Among 8 crystals of space group Fmm2, which one reaches a maximum atomic spin moment of 2.07 μB, within 0.04 μB? We calculate the maximum atomic spin moment with PBEsol in VASP, candidate by candidate. Previous calculations already give one property for each candidate. That property is the mean nearest-neighbour distance. The table shows it.

\begin{tabular}{lr}
\hline
candidate & mean nearest-neighbour distance (Å) \\
\hline
La3Fe4Ru4B6 & 2.22 \\
Fe3NiB2 & 2.12 \\
Co3NiB2 & 2.09 \\
LuVIn & 2.89 \\
Fe3PtB2 & 2.19 \\
FeCo2NiB2 & 2.10 \\
Fe3PdB2 & 2.18 \\
Fe2Co3Ni2Pt & 2.48 \\
\hline
\end{tabular}

For crystals of space group Fmm2, mean nearest-neighbour distance and maximum atomic spin moment tend to rise together. A larger mean nearest-neighbour distance mostly means a larger maximum atomic spin moment. This trend steers the search.

We start with Co3NiB2. The result is 0.73 μB. We are below the target. We pick a crystal with a larger mean nearest-neighbour distance. That is LuVIn, with 2.89 Å, and it gives 2.10 μB. The target was 2.07 μB. This crystal meets it, so the search stops here.